Finding the pressure at which KLaZr2O6 (Pmm2) reaches a target change in volume per atom

At which pressure does the change in volume per atom of KLaZr2O6 (Pmm2) reach −3.654 %, within 0.200 %? This section answers the question with PBEsol calculations in VASP 6.6.1. Calculations are available only at 2, 4, 6 and 8 GPa.

Beginning at 2 GPa, the calculation returns −1.355 %.

A value that is too high at the extreme setting of the range leaves only one direction open. The search continued with 6 GPa and obtained −3.788 %.

This satisfies the tolerance around the target −3.654 %, and the search concludes after two runs.

Interpolation between the runs places the exact value of −3.654 % at about 5.78 GPa.